Using the unnamed code at the HISS level, we looked for a crystal among 16 crystals that contain selenium whose mean nearest-neighbour distance is 2.7336 Å, within 0.0300 Å, one calculation at a time. The mean atomic mass is already known for each candidate:

<table>
<tr><th>candidate</th><th>mean atomic mass (u)</th></tr>
<tr><td>Al2Ag2SeS3 (C2)</td><td>56</td></tr>
<tr><td>SrCuSeF (P4/nmm)</td><td>62</td></tr>
<tr><td>Ga2TeSeS (Cc)</td><td>76</td></tr>
<tr><td>MgGaInSe4 (R3m)</td><td>75</td></tr>
<tr><td>SnPb3Se4 (C2/m)</td><td>132</td></tr>
<tr><td>LiGa2AgSe4 (I-4)</td><td>71</td></tr>
<tr><td>HgCdSe2 (Cm)</td><td>118</td></tr>
<tr><td>Cu2HgSiSe4 (I-42m)</td><td>84</td></tr>
<tr><td>MgAg2SiSe4 (I-42m)</td><td>73</td></tr>
<tr><td>InAuSe2 (R-3m)</td><td>117</td></tr>
<tr><td>FeAg2GeSe4 (Pmn2_1)</td><td>83</td></tr>
<tr><td>Pb2TeSe (Pmmm)</td><td>155</td></tr>
<tr><td>ScZnCuSe3 (Cm)</td><td>68</td></tr>
<tr><td>ZnCu2GeSe4 (I-42m)</td><td>73</td></tr>
<tr><td>Al2Au2SeS3 (C2)</td><td>78</td></tr>
<tr><td>Zr5Se4 (I4/m)</td><td>86</td></tr>
</table>

Among earlier results for crystals that contain selenium, those with a higher mean atomic mass mostly have a larger mean nearest-neighbour distance, which guides the choice here.

For LiGa2AgSe4, the first candidate, the mean nearest-neighbour distance is 2.4520 Å.

Too low. A higher mean atomic mass should help, so InAuSe2 (117 u) comes next, giving 2.7896 Å.

The result is above the target, so we moved to Zr5Se4, whose mean atomic mass is lower at 86 u. It gives 2.7531 Å.

This meets the target of 2.7336 Å, so it is the crystal in question.